Which of 11 crystals that contain aluminium has a volume per atom of 20.2 Å³, to within 0.6 Å³? To answer this, the volume per atom is calculated with PBE in VASP for one candidate at a time.

The mean atomic mass of each candidate, already known, is listed in the following table.

| candidate | structure | mean atomic mass (u) |
|---|---|---|
| TiAl2GaSb2As2 | P-4m2 | 71 |
| AlRh | WC type | 65 |
| LuTa2AlSe8 | Cm | 100 |
| AlFe6AsN2 | I-42m | 46 |
| AlCu6Rh | P-6m2 | 64 |
| Zr2AlAsTe2 | P-4m2 | 90 |
| Al4W4BiSb3 | Imm2 | 118 |
| VMn4Al8 | I4/mmm | 37 |
| LaSc2AlO6 | R3 | 35 |
| Al5Sb4P | R3m | 65 |
| La2Al8Fe | P4/mmm | 50 |

Earlier results for crystals that contain aluminium show that those with a higher mean atomic mass mostly have a larger volume per atom, and this guides the choice of candidates.

The first candidate is AlFe6AsN2, for which the volume per atom comes out as 10.5 Å³.

This result is too low, so a crystal with a higher mean atomic mass is taken next: Zr2AlAsTe2, with a mean atomic mass of 90 u. It gives 22.9 Å³.

A linear estimate from the last two results suggests a mean atomic mass of roughly 80 u. Among the candidates left, TiAl2GaSb2As2 (71 u) is nearest, and its calculation yields 27.1 Å³.

Contrary to the rule of thumb, the calculation for TiAl2GaSb2As2 moves the result away from the target, so factors other than the mean atomic mass must play a part. The search continues. Being too high, this value points to a crystal with a lower mean atomic mass. La2Al8Fe, with 50 u, is calculated next and gives 20.0 Å³.

This crystal thus satisfies the criterion, and the search ends here.